This page tracks a search among 12 crystals of space group R3. The goal is an effective hole mass of 1.08 mₑ, give or take 0.04 mₑ. Candidates are calculated one by one with PBE+D3(BJ) in VASP 6.6.1. Earlier calculations cover the band gap of each candidate. The values are collected in this table.

| candidate | band gap (eV) |
|---|---|
| SnPbCl6 | 2.6 |
| YSbI6 | 2.5 |
| SnPbBr6 | 1.6 |
| Sc2Br3Cl3 | 3.0 |
| MgTeO | 0.4 |
| MgSeO | 1.4 |
| LaYI6 | 2.7 |
| TiPbBr6 | 1.4 |
| ZrHfTiS6 | 0.3 |
| SnPbI6 | 0.6 |
| Hf3SeS5 | 0.8 |
| ScSbI6 | 2.1 |

For crystals of space group R3, earlier results link band gap and effective hole mass. A larger band gap usually means a larger effective hole mass. The choice follows that link.

1. Candidate 1 is SnPbI6. It gives 0.94 mₑ.
2. Too low. We move to a larger band gap and try Hf3SeS5 (0.8 eV). The result is 0.62 mₑ.
3. The result for Hf3SeS5 does not follow the trend. The band gap is not the only thing that counts. Since the value is too low, we look for a larger band gap. SnPbBr6 has 1.6 eV. It gives 1.56 mₑ.
4. Since the value is too high, we look for a smaller band gap. MgSeO has 1.4 eV. It gives 1.09 mₑ.

This crystal meets the target of 1.08 mₑ within the tolerance. We stop here, after four runs.